The aim is to locate the thickness of a film with (110) faces for which the surface energy of Ta2O5 (Cmmm) comes to 0.857 J/m² within 0.004 J/m², using optB88-vdW in CP2K. We can run the calculation at 3.7, 7.4, 11.1 and 14.9 Å and at no other setting.

At 3.7 Å, the first result is 0.796 J/m². The first run used the setting at the very end of the range, and its result was too low, so the search continued with the settings on the only side left, beginning with 11.1 Å. It gave 0.870 J/m².

With the target bracketed by 3.7 Å and 11.1 Å, a run at 7.4 Å between them comes out at 0.856 J/m². That meets the target within the tolerance, so we can stop here.